### Finding the share of Br replaced by Cl that gives AgBr (rock salt) a target mean nearest-neighbour distance

Runs with PBE in GPAW are used to find the share of Br replaced by Cl at which the mean nearest-neighbour distance of AgBr (rock salt) equals 2.8680 Å within 0.0090 Å. Calculations are available only at the following settings: 0, 25, 50, 75 and 100 %.

Starting at 100 %, the run gives 2.8025 Å. Starting at an extreme setting gave a value below the target. The remaining candidates therefore all lie on one side, and 75 % is tried next. The result is 2.8352 Å.

A straight line through the last two runs reaches the target at about 50 %. The nearest available setting is 50 %, which gives 2.8517 Å. Drawing a straight line through the last two results puts the target near 25 %. At the nearest setting, 25 %, the result is 2.8947 Å. Between the neighbouring settings 25 % and 50 % the result passes the target value of 2.8680 Å, but neither lies within the tolerance. The best available setting is 50 %, which gives 2.8517 Å. Interpolating linearly puts the target at about 41 %.

The following table summarises each of these runs in the order in which they were made.

| share replaced (%) | mean nearest-neighbour distance (Å) |
|---|---|
| 100 | 2.8025 |
| 75 | 2.8352 |
| 50 | 2.8517 |
| 25 | 2.8947 |